Target: a lattice parameter c of 8.237 Å for HfTi7Si8 (Pm), to within 0.003 Å, by varying the share of Si replaced by Al. Calculations were done with PBEsol in the unnamed code. Only 0, 3.12, 6.25 and 12.5 % can be used as settings for the runs.

We started at 6.25 %, which gives 8.248 Å.

The value is above the target. With only one point the direction is unclear, so a second run at 0 % was made, giving 8.224 Å.

From the last two runs, a linear estimate gives roughly 3.4 %. The run at 3.12 %, the closest available, yields 8.238 Å.

That falls within the tolerance, which ends the search after three runs.

The runs described above are listed below in the order in which they were carried out.

```json
[
  {"share replaced (%)": 6.25, "c (Å)": 8.248},
  {"share replaced (%)": 0, "c (Å)": 8.224},
  {"share replaced (%)": 3.12, "c (Å)": 8.238}
]
```